The task is to find, among 9 crystals that contain lead, a crystal whose density of states at the Fermi level is 0.47 states/eV per atom to within 0.01 states/eV per atom. Candidates are computed one by one with PBEsol in VASP. We already have the mean nearest-neighbour distance for each candidate from previous calculations:

| candidate | mean nearest-neighbour distance (Å) |
|---|---|
| La2MnCoPb2 (P-4m2) | 2.8668 |
| Mg2Pb2As3P (R3m) | 2.5977 |
| ZnPb2H6 (I4/mmm) | 2.0332 |
| HgPb2H6 (I4/mmm) | 2.0993 |
| HgSnPb2 (Cm) | 3.1971 |
| Pt3Pb (Cu3Au type) | 2.8766 |
| Sn9Pb (C2) | 3.0181 |
| CuPb2H6 (I4/mmm) | 1.9848 |
| TiTaPb2O6 (Fm-3m) | 2.1543 |

We choose with a rule drawn from earlier results for crystals that contain lead: a larger mean nearest-neighbour distance mostly means a higher density of states at the Fermi level. The search begins with Mg2Pb2As3P, which gives 0.12 states/eV per atom. The result lies below the target. We therefore move to HgSnPb2, with a larger mean nearest-neighbour distance of 3.1971 Å, and obtain 0.50 states/eV per atom. The linear estimate from the last two results places the target near a mean nearest-neighbour distance of 3.1498 Å. The closest remaining candidate is Sn9Pb, at 3.0181 Å, which yields 0.46 states/eV per atom. So this crystal is the answer, matching 0.47 states/eV per atom closely enough.